### Identification among crystals that contain tin of a crystal with a given band gap

This entry records the search for a crystal, among 13 crystals that contain tin, with a band gap of 1.08 eV, within 0.04 eV. The band gap is calculated with optB86b-vdW in VASP 6.6.1, one candidate at a time. The structural parameters on which these values rest were obtained in an earlier relaxation with r2SCAN. For all candidates, the mean atomic mass is available in advance, as shown below.

| candidate | structure | mean atomic mass (u) |
|---|---|---|
| GaCu2Ag4Sn | Amm2 | 93.4 |
| Ge2SnTe2Se | Cm | 99.7 |
| Ge2SnS3 | Cm | 60.0 |
| Mg2SnS3 | P-3m1 | 43.9 |
| Cu2SnTe3 | Imm2 | 104.8 |
| ZnSnAsP | Cc | 72.5 |
| Cu4GeSnTe6 | Cm | 100.9 |
| Cu5AuSn6 | P-3m1 | 102.2 |
| Cu2HgSnSe4 | I-4 | 95.3 |
| Si5SnC6 | P3m1 | 27.6 |
| HfSnO4 | I4_1/a | 60.2 |
| Ge5Sn3 | R3 | 89.9 |
| Ge2SnTe3 | Cm | 107.8 |

The search is guided by earlier results for crystals that contain tin: in these, a higher mean atomic mass is mostly accompanied by a smaller band gap.

1. The initial calculation, for Cu5AuSn6, returns 0.00 eV.
2. Too low. The search turns to ZnSnAsP, whose mean atomic mass of 72.5 u is lower, and finds 0.30 eV.
3. With the value too low, Mg2SnS3 is chosen next for its lower mean atomic mass of 43.9 u. The calculation returns 1.07 eV.

This crystal therefore meets the target of 1.08 eV within the tolerance and is the one sought.